### Finding the biaxial strain in the (001) plane that gives Si2GeN4 (Cc) the wanted minimum direct gap

I wanted to find the biaxial strain in the (001) plane at which Si2GeN4 (Cc) had a minimum direct gap of 3.272 eV, to within 0.020 eV, and ran PBE+D3 calculations in Quantum ESPRESSO to find it. The structures were not relaxed in these runs, as that had already been done with PBEsol. Only the settings -2, -1, 0, +1 and +2 % were available for runs, so I could not check anything in between.

My first run was at 0 %. It gave 3.419 eV. Too high, and one point was not enough to know the direction. A second run at −1 % gave 3.518 eV. That moved away from the target, so I went to the other side, to +1 %, which gave 3.269 eV. That matched the target of 3.272 eV within the tolerance, so I stopped. For exactly 3.272 eV, interpolating between the runs gave a setting of about +0.98 %.